Which of 13 crystals that contain zinc has a band gap of 1.6 eV, within 0.1 eV? The band gap is calculated for one candidate at a time with PBEsol in SIESTA. For each candidate, the mean nearest-neighbour distance is already known from previous calculations and is listed below.

| candidate | structure | mean nearest-neighbour distance (Å) |
|---|---|---|
| ZnCdCl4 | I-4 | 2.33 |
| Cu2ZnSnSe4 | I-4 | 2.43 |
| Mg2Zn2SiGeO8 | Imm2 | 1.83 |
| LiLaZn4Ge4 | P4mm | 2.61 |
| Mg5Zn3 | Amm2 | 2.88 |
| ZnPbS2 | P4/mmm | 2.77 |
| ZnGa4CdO8 | F-43m | 2.01 |
| CaZn2Si2 | Imm2 | 2.57 |
| Zn2CdS3 | P3m1 | 2.36 |
| ZnGeN2 | P2_1/c | 1.90 |
| Zn6Cd2Se3S5 | P3m1 | 2.39 |
| Zn3Sn2O5 | R3m | 2.06 |
| ZnIn2GeO6 | I4/m | 1.96 |

Previous results for crystals that contain zinc point to a common trend, in which candidates with a larger mean nearest-neighbour distance mostly have a smaller band gap. This trend is used to pick the next candidate.

The first crystal to be calculated is ZnCdCl4, and the result is 3.5 eV.

Since the value is too high, a candidate with a larger mean nearest-neighbour distance is chosen next. This is Mg5Zn3, whose mean nearest-neighbour distance is 2.88 Å, and its result is 0.0 eV.

By a straight line through the two latest results, the target lies near a mean nearest-neighbour distance of 2.63 Å. So next is LiLaZn4Ge4, at 2.61 Å: 0.0 eV.

Because the value is too low, the search turns to Zn2CdS3, which has a smaller mean nearest-neighbour distance (2.36 Å). The calculation gives 1.6 eV.

This crystal is the one that was looked for, so the search ends here.